### Finding the share of Hg replaced by Pb that gives HgSe (zinc blende) a chosen mean nearest-neighbour distance

We want to find the share of Hg replaced by Pb at which HgSe (zinc blende) has a mean nearest-neighbour distance of 2.9067 Å, give or take 0.0300 Å. To get there we run HSE06 calculations in VASP 6.6.1. The settings we can run are 0, 25, 50, 75 and 100 %, and those are the only ones available to us.

At 100 %, our first calculation comes out at 2.9675 Å.

Since the first run sat at one end of the range and its value was already too high, there is only one direction left to go. So we move to 75 %, which gives 2.8084 Å. There is no setting left to try. Between 75 % and 100 %, which are neighbours, the result passes 2.9067 Å, but both runs fall outside the tolerance. We report 100 % as the closest, with 2.9675 Å, and note that a straight line between the two results gives about 90 %.